The aim is to find the thickness of a film with (10-11) faces at which the electron affinity of SrMg2As2 (P-3m1) equals 2.25 eV to within 0.01 eV. I use rSCAN calculations carried out with VASP. Before these calculations, I relaxed the crystal structures with a different method, HSE06. The settings available to me were 6.8, 10.1, 13.5 and 16.9 Å, and I have no results in between.

My first run, at 10.1 Å, gives 2.22 eV.

Since the result is too low and one run does not indicate the direction, I add a run at 13.5 Å, which gives 2.25 eV.

The result agrees with 2.25 eV within the tolerance, which concluded the search. In total I made two runs.